Finding the biaxial strain in the (001) plane at which Si (C2/m) reaches a wanted maximum zone-centre phonon frequency without LO shift

Using UPET 0.3.1 with PET-OMat-S, we search for the biaxial strain in the (001) plane at which the maximum zone-centre phonon frequency without LO shift of Si (C2/m) equals 515.46 cm⁻¹, allowing 0.50 cm⁻¹. Runs can be performed at -0.8, 0, +0.8 and +1.6 %, but not at any intermediate setting.

Our first run is at 0 % and gives 522.47 cm⁻¹. That is above the target. A second run, at +0.8 %, gives 519.04 cm⁻¹ and shows the direction. A linear estimate from the last two results points to about +1.63 %, so we run at +1.6 % and obtain 515.19 cm⁻¹. That result meets the target of 515.46 cm⁻¹ within the tolerance, and we stop after three runs.